Finding the strain along [010] under uniaxial stress for a set uniaxial stress in CaMgSi2O6 (C2/c)

Runs with PET-OMat-S in UPET determine the strain along [010] under uniaxial stress at which CaMgSi2O6 (C2/c) has a uniaxial stress of -1.94 GPa, within 0.20 GPa. Runs are possible at -1.5, -0.75, +0.75 and +1.5 % only.

The initial setting is +0.75 %, and the result is 0.96 GPa. The current value is too high. It is known that more stretching needs more tensile stress. This points the search to -0.75 %, and the run there gives -1.01 GPa. A straight line through the two latest results meets the target near -1.46 %. The closest available setting is -1.5 %, which gives -1.96 GPa. This lies within the tolerance, so the search stops here.

The table that follows collects the runs described above in chronological order.

```
strain (%),uniaxial stress (GPa)
0.75,0.96
-0.75,-1.01
-1.5,-1.96
```